Target: a lattice parameter a of 6.3511 Å for AsCl3 (R-3), with a tolerance of 0.0500 Å. We vary the pressure and calculate each case with HSE06+D3 in VASP. Only 0, 1.5, 3 and 6 GPa are possible settings for a run here.

Run one, at 0 GPa: 6.9210 Å. The current value is too high, and pressure usually shortens the lattice parameters. So the next run uses 3 GPa. The result is 6.1714 Å.

The runs at 0 GPa and 3 GPa enclose the target. A run at 1.5 GPa, between them, gives 6.3614 Å. That is within the tolerance, so the search stops here. Exactly 6.3511 Å lies, by interpolation, at about 1.58 GPa.